For ZrSi (Cmcm), the question was which thickness of a film with (110) faces would bring the mean nearest-neighbour distance to 2.5375 Å, within 0.0020 Å. Runs with PET-OMAD-S in UPET 0.3.1 were made to settle it. Calculations were limited to the settings 3.5, 7, 10.5 and 13.9 Å.

The first run, at 7 Å, gave 2.5576 Å.

Too high, but one run alone did not reveal which way to move. A run at 3.5 Å followed and gave 2.5383 Å.

With the result inside the tolerance around the target of 2.5375 Å, the search finished after two runs.